Selection of crystals that contain boron by density

For 16 crystals that contain boron, the density is calculated successively with PET-MAD-S 1.6 in UPET 0.3.1 until one is found with a value of 13.49 g/cm³, within 0.40 g/cm³. The following table lists the candidates together with their mean atomic mass, which is already known.

\begin{tabular}{lr}
\hline
candidate & mean atomic mass (u) \\
\hline
YGa2B3N6 (P3m1) & 28.7 \\
B3SbAsN (P3m1) & 40.5 \\
AlIn2B3N6 (P31m) & 31.1 \\
Al2BAs2P (I-4m2) & 40.9 \\
LaRu3B2 (P6/mmm) & 77.3 \\
AlBSbAs (Cm) & 58.6 \\
Ga2BAs3 (I-4m2) & 62.5 \\
GaBSbN (R3m) & 54.1 \\
Al2BN3 (P6\_3mc) & 17.8 \\
AlGa3In3BN8 (Cm) & 44.0 \\
AlGaB2As4 (P-42m) & 52.3 \\
Ir2B3 (C2/m) & 83.4 \\
OsB2 (Pmmn) & 70.6 \\
Ru7B3 (P6\_3mc) & 74.0 \\
B2SbP (P-4m2) & 43.6 \\
B4SbAsP2 (Cm) & 37.7 \\
\hline
\end{tabular}

Prior results for crystals that contain boron suggest that the density is mostly higher where the mean atomic mass is higher, and the search makes use of this relation.

The first calculation concerns Al2BAs2P and yields a density of 3.58 g/cm³. This result is too low, so a crystal with a higher mean atomic mass is taken next: Ir2B3, whose mean atomic mass is 83.4 u. It gives 13.68 g/cm³. With this value the search is complete, as this crystal meets the requirement.